Which pressure gives K2Sr8Si3S5 (Fmm2) a lattice parameter c of 11.087 Å? The tolerance is 0.010 Å. Runs with PBE in VASP settle this. The permitted settings are 0, 0.5, 1 and 1.5 GPa. Runs at other settings are not possible.

Run one is at 0 GPa. It gives 11.179 Å. The result up to now is too high. The relevant fact is that pressure usually shortens the lattice parameters. This points toward 1 GPa. At 1 GPa the value is 11.008 Å. The last two runs define a straight line. It meets the target at about 0.54 GPa. At 0.5 GPa, the nearest setting, the value is 11.089 Å. The tolerance is met. The search is complete after three runs.